We have been determining, by calculation with PBE in the unnamed code, which biaxial strain in the (001) plane gives HfSnO4 (Cmmm) a minimum direct gap of 1.92 eV to within 0.01 eV. The set of settings we were able to run comprises 0, +1, +2 and +3 % and nothing else.

At 0 %, the first calculation returned 2.16 eV.

After the first run, made at an extreme of the range, came out too high, the direction of the search was fixed, and the following run at +2 % produced 2.00 eV.

Drawing a straight line through the two most recent results puts the target near +3.0 %. We therefore chose +3 %, which is as close as the settings allow, and found 1.92 eV.

This lies within the tolerance, so the search ended here after three runs.

The runs discussed in this report are summarised below, arranged in the order in which they were performed.

| strain (%) | minimum direct gap (eV) |
|---|---|
| 0 | 2.16 |
| 2 | 2.00 |
| 3 | 1.92 |